Aim: find the biaxial strain in the (0001) plane at which MgO (wurtzite) has a minimum direct gap of 3.829 eV, within 0.010 eV. Method: r2SCAN, run in Quantum ESPRESSO. Geometries come from an earlier relaxation with PBE. No setting other than 0, +0.75, +1.5 and +2.25 % can be run.

Starting at 0 %, the value comes out at 4.008 eV.

The first run used the setting at one end of the range, and its value was too high. Only settings on one side remain, so +0.75 % is next. It gives 3.919 eV.

The last two runs, joined by a straight line, point to about +1.51 %. The run is made at +1.5 %, the nearest setting, and gives 3.835 eV.

This is close enough, and the search ends.

All runs described above, in the order they were made:

```
strain (%)  minimum direct gap (eV)
0                             4.008
0.75                          3.919
1.5                           3.835
```